**A target effective electron mass among crystals of four elements**

This section searches 8 crystals of four elements for an effective electron mass of 0.34 mₑ within 0.02 mₑ. Each candidate is calculated in turn with LDA in VASP. A relaxation with rVV10 provides the crystal structures used here.

Previous calculations already determine the band gap for every candidate, which the table summarises.

| candidate | structure | band gap (eV) |
|---|---|---|
| AlGaS2Br2 | Pmm2 | 1.275 |
| Ge4SnTe4S | R3m | 0.578 |
| HfGe3Sn2O9 | P4mm | 1.516 |
| AlGa2B2N5 | Imm2 | 2.836 |
| MgGeSn2O4 | Pm | 1.009 |
| HfTi2Ge3O9 | P4mm | 1.472 |
| Sn4TeSeS2 | Pm | 0.503 |
| Ge4PbTe4S | R3m | 0.653 |

For crystals of four elements, earlier results link a larger band gap to a mostly larger effective electron mass, and the search relies on this link.

For the first candidate, HfTi2Ge3O9, the calculation yields 1.11 mₑ. The result is too high. A smaller band gap points to Sn4TeSeS2, with 0.503 eV, and the calculation gives 0.34 mₑ. This crystal is the one the search looks for, so it ends here.